# Selecting a crystal from crystals that contain calcium by its band gap

This search looks among 11 crystals that contain calcium for one whose band gap equals 3.2 eV, within 0.1 eV. Candidates are calculated one after the other with r2SCAN in VASP 6.6.1. The crystal structures used here were relaxed beforehand with PBE.

The search is guided by the mean atomic mass, which is known for each candidate and listed here.

| candidate | structure | mean atomic mass (u) |
|---|---|---|
| Ba3CaSb2O | P4/mmm | 102 |
| CaSO3 | Pnma | 24 |
| CaLaAl8 | Cmmm | 39 |
| CaMoGeO6 | P312 | 34 |
| CaNbCrPbO6 | F-43m | 49 |
| Ca2GaAuO4 | P4/mmm | 51 |
| BaCaNbFeO6 | F-43m | 42 |
| CaMgS2 | R-3m | 32 |
| Ca2Hg3Si | R-3m | 118 |
| Sr2CaTi2O7 | I4mm | 35 |
| Ca2WMoO8 | C2 | 41 |

Previous results for crystals that contain calcium point to a common trend, in which candidates with a higher mean atomic mass mostly have a smaller band gap. This trend is used to pick the next candidate. For the first candidate, CaLaAl8, the calculation gives 0.0 eV. Since the value is too low, a candidate with a lower mean atomic mass is chosen next. This is CaSO3, whose mean atomic mass is 24 u, and its result is 4.9 eV. The last two results, joined by a straight line, meet the target at a mean atomic mass of about 29 u. Of the remaining crystals, CaMgS2 (32 u) is closest. It gives 3.2 eV. That meets the target of 3.2 eV within the tolerance, and the search stops after three runs.